**Finding the strain along [001] under uniaxial stress at which NaBr (rock salt) reaches a given uniaxial stress**

In this exercise we look for the strain along [001] under uniaxial stress at which NaBr (rock salt) has a uniaxial stress of -0.950 GPa, within 0.090 GPa. The calculations are done with r2SCAN in VASP. Only the settings -2, -1, +1 and +2 % are open to calculation, so the search proceeds over this list alone.

Starting at +2 %, we find 0.883 GPa.
At this stage the value is too high. It is known that more stretching needs more tensile stress, and so the setting +1 % should bring the value closer to the target. The run gives 0.454 GPa.
If the last two results are joined by a straight line, the target falls at about -2.3 %. We calculate at -2 %, the available setting nearest to it, and get -0.990 GPa.
That is close enough to -0.950 GPa to meet the tolerance, and the search is therefore finished.